Tuning the density of states near the Fermi level of Fe2NiRu (P4/mmm) by strain along [001] under uniaxial stress

To find the strain along [001] under uniaxial stress at which the density of states near the Fermi level of Fe2NiRu (P4/mmm) comes to 1.30 states/eV per atom within 0.01 states/eV per atom, we ran PBEsol calculations in VASP. Calculations could be set up at 0, +1, +2 and +3 % and at no other settings.

The first run, at 0 %, gave 1.21 states/eV per atom. After the first run at the end of the range gave too low a value, the only settings left were on one side of it. We ran +1 % next. The result was 1.30 states/eV per atom. This was close enough to 1.30 states/eV per atom, which ended the search after two runs.